Selection among crystals that contain lanthanum by formation energy

Which of the 11 crystals that contain lanthanum has a formation energy of -3.11 eV/atom, to within 0.07 eV/atom? Calculations with PBE in Quantum ESPRESSO answer this, taking one candidate at a time. Known mean nearest-neighbour distance of the candidates (earlier calculations):

| candidate | mean nearest-neighbour distance (Å) |
|---|---|
| KLaBr2Cl2 (R3m) | 3.001 |
| KLaBr4 (R-3m) | 3.096 |
| LaSc2BiO6 (R32) | 2.153 |
| La2ScAl3O9 (Cmmm) | 2.013 |
| LaZn2GaAs (P4/nmm) | 2.684 |
| LiLaHf3PbO9 (P3m1) | 2.092 |
| LaYSc2O6 (P-6m2) | 2.127 |
| La4MgHgSe8 (I-4) | 2.857 |
| LaYGa2O6 (P4/mmm) | 2.089 |
| LaYSc2O6 (P3m1) | 2.181 |
| La4Se3S (Pm-3m) | 3.027 |

The choice is guided by earlier results for crystals that contain lanthanum, in which a larger mean nearest-neighbour distance was mostly accompanied by a higher formation energy.

The first candidate is KLaBr4, with a formation energy of -2.02 eV/atom.

Since the value lies above the target, LaZn2GaAs is chosen for its smaller mean nearest-neighbour distance of 2.684 Å. It yields -0.51 eV/atom.

The result for LaZn2GaAs does not follow the rule of thumb and moves away from the target. The mean nearest-neighbour distance alone does not govern the outcome. The search continues. Since the value lies above the target, La2ScAl3O9 is chosen for its smaller mean nearest-neighbour distance of 2.013 Å. It yields -3.12 eV/atom.

This is the crystal sought. The search is complete after three runs.